For WMo3S8 (P-6m2), the biaxial strain in the (0001) plane that gives a band gap of 0.570 eV, within 0.009 eV, is sought with LDA calculations in PySCF 2.15.1. Structures were relaxed beforehand with PBE+D3(BJ). Available settings for runs: -1, 0, +1 and +2 %, and none in between.

The first run, at 0 %, gives 0.724 eV. That is too high, and one run does not show which way to go. A second run at -1 % gives 0.751 eV. The value moved away from the target, so the search turns to +2 %: 0.576 eV. This is within tolerance of the target, 0.570 eV, and the search ends after three runs.